**Determination of the pressure at which ScVGaAs (Pmn2_1) attains a given density**

The density of ScVGaAs (Pmn2_1) is to be brought to 6.774 g/cm³, with a tolerance of 0.040 g/cm³, by varying the pressure. All values are obtained from PET-MAD-S 1.6 calculations in UPET. Calculations can be carried out at the following settings only: 0, 4, 8, 12 and 16 GPa.

At 0 GPa, the calculation yields 6.085 g/cm³. It is known that pressure raises the density. With the current value too low, the setting is therefore moved to 4 GPa, and 6.287 g/cm³ is obtained. Drawing a straight line through the two most recent results places the target at about 13.6 GPa. The calculation is carried out at 12 GPa, the setting closest to this, giving 6.638 g/cm³. A straight-line estimate from the last two runs gives approximately 15.1 GPa. The nearest possible setting, 16 GPa, is taken, and a value of 6.792 g/cm³ results. This is within the tolerance, and the search is ended.

For reference, every run is summarized below in the order of execution.

```
pressure (GPa),density (g/cm³)
0,6.085
4,6.287
12,6.638
16,6.792
```